**Mean nearest-neighbour distance of Mg2Zn3Hg3S8 (P3m1) as a function of biaxial strain in the (0001) plane**

This search uses PBE in VASP to find out at which biaxial strain in the (0001) plane the mean nearest-neighbour distance of Mg2Zn3Hg3S8 (P3m1) comes to 2.424 Å, within 0.001 Å. Runs can be done only at -2, -1, 0, +1 and +2 %, and at no other settings.

We start at 0 %, which gives 2.440 Å. The value so far is too high. Since stretching a crystal usually moves its atoms apart, the next run uses −2 %, which gives 2.424 Å. That falls within tolerance, which finishes the search in two runs.